**Choosing the strain along [010] under uniaxial stress to tune the density of CoNiSiGe (P2_1)**

We searched for the strain along [010] under uniaxial stress that brings the density of CoNiSiGe (P2_1) to 7.808 g/cm³ within 0.006 g/cm³, using PET-OMAD-S in UPET 0.3.1. The possible settings are 0, +1.2, +2.4 and +3.6 %, and no others.

The first run, at 0 %, gives 7.881 g/cm³. The current value is too high. Stretching a crystal usually lowers its density, so +2.4 % is the next choice, and it gives 7.820 g/cm³. The last step went the right way but not far enough, so the next run is at +3.6 %. It gives 7.789 g/cm³. The search ends without a match. The target, 7.808 g/cm³, lies between the results for the neighbouring settings +2.4 % and +3.6 %, yet both miss it by more than the tolerance. +2.4 % comes closest, at 7.820 g/cm³. Linear interpolation puts the target near +2.9 %.

The full sequence of runs is given below.

| strain (%) | density (g/cm³) |
|---|---|
| 0 | 7.881 |
| 2.4 | 7.820 |
| 3.6 | 7.789 |